At which strain along [100] under uniaxial stress does the volume per atom of MoAsP (Cmc2_1) come to 16.03 Å³, within 0.02 Å³? The question is addressed by calculations with r2SCAN, carried out in VASP. Runs can be carried out at 0, +1.2, +2.4 and +3.6 %, and at no other settings.

The search begins at 0 %, where the result is 15.84 Å³. It is known that stretching a crystal usually gives it more volume. With the current value too low, the search therefore continues at +1.2 %, where the result is 15.94 Å³. Drawing a straight line through the two most recent results puts the target near +2.3 %. The closest setting that can be used, +2.4 %, yields 16.04 Å³. That value is acceptable, and the search is complete.